### Matching a target density within a set of crystals that contain antimony

Calculations with SevenNet-0+D3(BJ) in SevenNet 0.13.0, performed for one candidate at a time, were used to find which of 16 crystals that contain antimony has a density of 4.82 g/cm³, within 0.10 g/cm³. The mean atomic mass of each candidate is already known and listed below.

| candidate | structure | mean atomic mass (u) |
|---|---|---|
| KNa4LiSb2 | R-3m | 48 |
| BiSbBr6 | C2 | 101 |
| Sb2AsPO8 | Pm | 40 |
| SbI3Cl8 | P-1 | 66 |
| TaSbBr8 | P2/m | 94 |
| Al4Sb3P | P-4m2 | 63 |
| BiSb3Te3S3 | Cm | 105 |
| BiSb3Te3Se3 | R3m | 119 |
| LaZnSbO | P4/nmm | 86 |
| B2SbAs | Pmm2 | 55 |
| KNa4AuSb2 | R-3m | 71 |
| Sb2S3 | C2/m | 68 |
| In2SbAs | Pmm2 | 107 |
| AlGa3In2Sb6 | P3m1 | 100 |
| Ba2InSbSe5 | Cmc2_1 | 101 |
| AlGa5Sb6 | P3m1 | 92 |

Among crystals that contain antimony, a higher mean atomic mass has mostly gone with a higher density in earlier results. The search was guided by this relation. We began with SbI3Cl8, whose density comes out as 3.39 g/cm³. The result falls short of the target. Moving to a higher mean atomic mass, we calculated TaSbBr8 (94 u) and obtained 4.98 g/cm³. Assuming a linear relation between the last two points, the target corresponds to a mean atomic mass of roughly 91 u. Among the candidates left, AlGa5Sb6 is closest at 92 u, and it yields 5.31 g/cm³. Contrary to expectation, AlGa5Sb6 brought the result further away. Other factors besides the mean atomic mass play a role, and the search goes on. With the value above the target, we turned to LaZnSbO, whose mean atomic mass is lower at 86 u, giving 6.82 g/cm³. Against the expected trend, LaZnSbO moved the result further from the target. Since the mean atomic mass does not account for everything, we continued. Being too high, the value calls for a lower mean atomic mass. For Sb2S3, with 68 u, the result is 4.89 g/cm³. The search among crystals stopped here, with the sought crystal identified after five runs.